This search covers 16 crystals that contain nitrogen. The goal is an effective hole mass of 0.84 mₑ, within 0.05 mₑ. Each candidate is calculated in turn with GLLB-SC in GPAW 26.7.0. The structures used here come from an earlier relaxation with r2SCAN.

The table below lists the minimum direct gap of each candidate. These values come from earlier calculations.

```
candidate        minimum direct gap (eV)
YScIn2N4 (Cm)                        2.4
ZnCd2WN4 (Pc)                        2.7
AlInB2N4 (Pm)                        2.1
AgCNO (R3m)                          3.9
AlBN2 (Pca2_1)                       7.6
Tl3Se3N (R3m)                        0.7
BaGe6N8 (Imm2)                       5.0
Mg2SiGeN4 (Pc)                       5.9
GaAlN2 (Pca2_1)                      4.8
B3As2N (Imm2)                        0.9
SrGe6N8 (Imm2)                       5.2
Sc3AlN4 (C2/m)                       1.8
InAlN2 (Pca2_1)                      2.8
Ge2N2O (Cmc2_1)                      4.9
B3P2N (Cmc2_1)                       1.4
NaTaN2 (R-3m)                        3.3
```

Earlier results for crystals that contain nitrogen show a trend. Those with a larger minimum direct gap mostly have a larger effective hole mass. This trend guides the choice of candidates.

The search starts with Sc3AlN4. The result is 0.48 mₑ.

The result is below the target. The next candidate should have a larger minimum direct gap. That is InAlN2, at 2.8 eV, which gives 0.84 mₑ.

This crystal reaches 0.84 mₑ within the tolerance. The search stops here.